## Identification of a crystal with a given band gap among crystals that contain silicon

The aim was to identify, among 9 crystals that contain silicon, a crystal whose band gap equals 5.79 eV to within 0.20 eV. Calculations at the G0W0@PBE level were run with VASP for one candidate at a time. The calculations were based on structures relaxed in advance with PBEsol.

The following table lists the candidates together with their known mean atomic mass.

| candidate | structure | mean atomic mass (u) |
|---|---|---|
| ZnSiO3 | R32 | 28.29 |
| SiGe | Ama2 | 50.36 |
| ScTaSiGeO8 | I-4m2 | 37.88 |
| SiGeO4 | I-4m2 | 27.45 |
| Ti2Pt2SiGe | P-4m2 | 97.77 |
| SiGeO4 | C222_1 | 27.45 |
| Si11Sn | P-4m2 | 35.64 |
| LiSi2N3 | Cmc2_1 | 17.52 |
| SiC5 | P3m1 | 14.69 |

In earlier results for crystals that contain silicon, candidates with a higher mean atomic mass mostly showed a smaller band gap. The search is directed accordingly. The calculations began with SiGe, whose band gap came out as 0.87 eV. The value falls short of the target. Accordingly, LiSi2N3, whose mean atomic mass is lower at 17.52 u, was calculated next and yielded 6.74 eV. A result above the target was obtained, so SiGeO4 (I-4m2) was selected, having a higher mean atomic mass of 27.45 u. The calculation gave 5.84 eV. This crystal meets the tolerance and is recorded as the result of the search, which required three runs.